Calculations with PW91 in Quantum ESPRESSO 7.5 are used to locate the biaxial strain in the (0001) plane at which the strain normal to the plane of Ru6SiGe2 (P-6) equals 0.9 % to within 0.1 %. Runs are available only at -1, -0.5, +0.5 and +1 %.

At -0.5 %, the starting point, the result is 0.5 %. The result so far is too low. Since a crystal that is stretched in a plane usually gets thinner across it, the next run uses -1 %, which gives 0.9 %. The value falls inside the tolerance, and the search ends here.